We search 8 crystals of four elements for an elastic constant C13 of 115.7 GPa, allowing a tolerance of 4.0 GPa. Each candidate is treated individually with the unnamed plane-wave code at the PBEsol level. For each candidate, the mean nearest-neighbour distance has been determined in earlier calculations. These values are collected below.

```
candidate    structure  mean nearest-neighbour distance (Å)
Sc2Al4FeGe2     I4/mmm                                 2.54
Sc2Ga5InN8       P-42m                                 1.99
ZrNb2WN4          P3m1                                 2.17
Mg2AlAgSe4       I-42m                                 2.47
NbVCS              R3m                                 2.20
YSc3InN5           R3m                                 2.27
Rb4CdAsP           R3m                                 3.01
SrTi2PbO6       P4/mmm                                 2.11
```

Among crystals of four elements, previous calculations indicate that a larger mean nearest-neighbour distance generally accompanies a lower elastic constant C13, and the selection is made accordingly.

1. For the first candidate, Rb4CdAsP, the calculation yields 7.1 GPa.
2. With the result too low, Mg2AlAgSe4 is selected for its smaller mean nearest-neighbour distance (2.47 Å). Its calculated value is 46.7 GPa.
3. The value lies below the target. The next candidate, SrTi2PbO6, has a smaller mean nearest-neighbour distance of 2.11 Å and gives 115.9 GPa.

With this result, the desired crystal has been found after three runs in total.